Which of 10 crystals of four elements has an effective electron mass of 0.52 mₑ, within 0.03 mₑ? Each candidate is calculated in turn. The calculations use PBE in SIESTA 5.4.2. The geometries were not relaxed in these runs. They had been relaxed with PBEsol before. The band gap of every candidate is known from earlier calculations. It is listed below.

| candidate | structure | band gap (eV) |
|---|---|---|
| BaSrTi2O6 | P4/mmm | 1.8 |
| LaGa2BiO6 | P-3m1 | 2.3 |
| ZnSnBi2O6 | R3 | 3.1 |
| Mg2Zn2Te3S | Pm | 0.8 |
| ScGa2InO6 | P-3m1 | 2.2 |
| Sr2ZrHfO6 | Pmm2 | 3.5 |
| LaYSc2O6 | P-3m1 | 3.3 |
| Ca3BiPO8 | R3m | 1.4 |
| ScAl4BN6 | P3m1 | 2.4 |
| Si2GeSnO8 | P3m1 | 3.1 |

The candidates are crystals of four elements. For such crystals of four elements, earlier results link a larger band gap with a larger effective electron mass in most cases. The choice relies on this link.

The first candidate is Ca3BiPO8. Its effective electron mass comes out at 0.29 mₑ. Too low. The next pick is LaGa2BiO6, whose band gap is larger, at 2.3 eV. The result is 0.53 mₑ. Result for LaGa2BiO6: 0.53 mₑ. It meets the target. The search needed two runs.